### Screening crystals of space group I-4m2 that contain silicon for a set Drude plasma energy

We search 12 crystals of space group I-4m2 that contain silicon for a Drude plasma energy of 4.0 eV, allowing 0.1 eV either way. One candidate at a time, the Drude plasma energy is calculated with PBE in VASP. For each candidate, the volume per atom is already known from earlier calculations. The values are collected in the following table.

```json
[
  {"candidate": "TiPtRuSi2", "volume per atom (Å³)": 15.3},
  {"candidate": "TiNiRuSi2", "volume per atom (Å³)": 14.1},
  {"candidate": "HfNiRuSi2", "volume per atom (Å³)": 14.5},
  {"candidate": "NbNiRuSi2", "volume per atom (Å³)": 14.0},
  {"candidate": "TiSiN", "volume per atom (Å³)": 11.4},
  {"candidate": "ZrNiMoSi2", "volume per atom (Å³)": 15.4},
  {"candidate": "ZrPdRuSi2", "volume per atom (Å³)": 15.7},
  {"candidate": "ZrNiPtSi2", "volume per atom (Å³)": 15.1},
  {"candidate": "ZrNiRuSi2", "volume per atom (Å³)": 14.7},
  {"candidate": "HfPtRuSi2", "volume per atom (Å³)": 15.6},
  {"candidate": "ZrCoRuSi2", "volume per atom (Å³)": 14.7},
  {"candidate": "ZrPtRuSi2", "volume per atom (Å³)": 15.8}
]
```

We can use what earlier results tell us about crystals of space group I-4m2 that contain silicon. In these, the ones with a larger volume per atom mostly also have a higher Drude plasma energy, and this steers the search. The first candidate is ZrNiRuSi2, and its Drude plasma energy comes out at 4.5 eV. Too high. The next candidate should have a smaller volume per atom, so we pick NbNiRuSi2, with 14.0 Å³, and get 4.0 eV. This crystal matches the target of 4.0 eV, so the search ends after two runs.